We have 12 crystals that contain magnesium. We want one with a band gap of 1.95 eV, give or take 0.10 eV. Each candidate is calculated separately with PBEsol in GPAW 26.7.0.

For each candidate, the formation energy has been calculated before. These values are collected below.

| candidate | structure | formation energy (eV/atom) |
|---|---|---|
| MgZn3Te4 | I-42m | -0.49 |
| NaMg2AlSe4 | I-42m | -1.09 |
| Mg2SiSnN4 | Ama2 | -0.75 |
| Mg3Hg3Se4S2 | Cm | -0.74 |
| Mg2AlGaAu4 | P-3m1 | -0.51 |
| MgCu2SeS2 | P3m1 | -0.51 |
| SrCaMg4 | P6_3mc | -0.11 |
| Mg2SnS3 | P-3m1 | -1.10 |
| Mg5Cd3 | Pmm2 | -0.06 |
| MgSn2O3 | Cmc2_1 | -1.72 |
| MgZn3F8 | Immm | -2.60 |
| Mg2Mn3AlS8 | R-3m | -0.87 |

We can use earlier results for crystals that contain magnesium. In these, a higher formation energy usually comes with a smaller band gap. So the formation energy helps us choose.

1. The first candidate is Mg5Cd3. Its band gap comes out as 0.00 eV.
2. This result is too low. So we pick a crystal with a lower formation energy. We choose Mg2SnS3, whose formation energy is -1.10 eV/atom. It gives 0.94 eV.
3. The result is below what we want. We turn to MgSn2O3, which has a lower formation energy of -1.72 eV/atom. Its calculation gives 1.97 eV.

This crystal fits. The search is over.